Finding a crystal among crystals of space group I-4m2 that has the wanted mean nearest-neighbour distance

To find a mean nearest-neighbour distance of 2.14 Å within 0.02 Å among 9 crystals of space group I-4m2, we calculated the candidates one at a time with PET-OMAD-S in UPET. The mean atomic mass is already known for every candidate and is listed below.

<table>
<tr><th>candidate</th><th>mean atomic mass (u)</th></tr>
<tr><td>MgCd4Te3Se2</td><td>101</td></tr>
<tr><td>AlCu2IN2</td><td>51</td></tr>
<tr><td>ScAl2N3</td><td>23</td></tr>
<tr><td>AlB2SbP2</td><td>39</td></tr>
<tr><td>Zn3TeS2</td><td>65</td></tr>
<tr><td>GeBiSbSe4</td><td>103</td></tr>
<tr><td>Si3GeSn2</td><td>66</td></tr>
<tr><td>MgCd2Te2S</td><td>89</td></tr>
<tr><td>GaInSbP</td><td>84</td></tr>
</table>

The choice is guided by earlier results for crystals of space group I-4m2, where the mean nearest-neighbour distance is mostly larger when the mean atomic mass is higher. Starting with GaInSbP, we get 2.52 Å. Since that is too high, we pick AlCu2IN2, whose mean atomic mass is lower at 51 u. Its result is 2.13 Å. This crystal is the one we were after, and the search ends.